I looked for the thickness of a film with (001) faces that brings the net spin moment per atom of FeB (Cmcm) to 0.672 μB, within 0.005 μB, using PBEsol in FLEUR. We can only run at 4.4, 5.9, 7.4 and 8.9 Å, which means the closest match among those is the best we can report.

Starting at 5.9 Å, the result is 0.720 μB.

That's too high, and from one run there's no telling which way to go, so the second run is at 4.4 Å. It gives 0.750 μB.

That moved the wrong way, so the next run is on the other side, at 8.9 Å. It gives 0.656 μB.

Between 5.9 Å and 8.9 Å the value crosses the target, so 7.4 Å is next. It comes out at 0.670 μB.

That's within the tolerance, so the search is done.